I tried to determine the strain along [100] under uniaxial stress at which LaMnRuSi2 (I-4m2) reaches a maximum atomic spin moment of 2.24 μB, allowing a deviation of 0.01 μB. All runs were done with LDA in VASP. For the geometry of each crystal I used structures relaxed earlier with PBEsol. Runs were possible only at -1.5, 0, +1.5 and +3 %, so I had to choose from these values.

I started at +3 % and got 2.19 μB. The starting setting was already at the limit of the range, and the value was too low, so only one direction was left to search. The run with 0 % gave 2.27 μB. From a linear estimate based on the last two runs, the target should be at about +1.1 %. I ran the closest available setting, +1.5 %, and got 2.24 μB. That is close enough to the target of 2.24 μB, and the search ended after three runs.